### A search among crystals that contain silver for a given maximum zone-centre phonon frequency without LO shift

We look among 8 crystals that contain silver for one with a maximum zone-centre phonon frequency without LO shift of 355.89 cm⁻¹, within 6.00 cm⁻¹. The maximum zone-centre phonon frequency without LO shift is calculated for one candidate at a time, with PBEsol in the unnamed code.

Known values of mean nearest-neighbour distance from earlier calculations:

\begin{tabular}{lr}
\hline
candidate & mean nearest-neighbour distance (Å) \\
\hline
Ga2Ag2TeSe3 (Fmm2) & 2.505 \\
In5Ag (P4/mmm) & 3.110 \\
Ag6Au7 (R-3m) & 2.750 \\
AlGaAg2S4 (I-4) & 2.328 \\
AgCl (wurtzite) & 2.543 \\
TiGa2Ag (P4/mmm) & 2.774 \\
AgMo3 (Pm-3n) & 2.566 \\
TiAgPtRu (F-43m) & 2.690 \\
\hline
\end{tabular}

The choice follows a trend from earlier results for crystals that contain silver: where the mean nearest-neighbour distance is larger, the maximum zone-centre phonon frequency without LO shift is mostly lower.

The search begins with TiAgPtRu, which gives 200.01 cm⁻¹. Below the target, the search moves to a smaller mean nearest-neighbour distance and takes AlGaAg2S4 (2.328 Å). This gives 425.13 cm⁻¹. The last two results suggest, by a linear estimate, a mean nearest-neighbour distance of about 2.439 Å. Ga2Ag2TeSe3 is closest among those left, at 2.505 Å. It yields 249.55 cm⁻¹. The search ended without a match. The results so far and the search rule place the wanted mean nearest-neighbour distance between 2.328 Å and 2.505 Å. No untried candidate falls in that range. The closest result was that of AlGaAg2S4, at 425.13 cm⁻¹.